# Which pressure yields the wanted volume per atom in YAlO3 (cubic perovskite)

At what pressure does the volume per atom of YAlO3 (cubic perovskite) reach 9.516 Å³, within 0.030 Å³? Calculations with LDA in GPAW answer this. Calculations can be done for 0, 5, 10 and 15 GPa and for no other setting.

At 0 GPa, the result is 9.701 Å³.
The value so far is too high. Since pressure lowers the volume per atom, the next setting is 10 GPa. It gives 9.325 Å³.
Assuming a straight line through the last two runs, the target falls at about 4.9 GPa. The nearest setting, 5 GPa, gives 9.504 Å³.
Close enough to the target of 9.516 Å³. The search ends after three runs.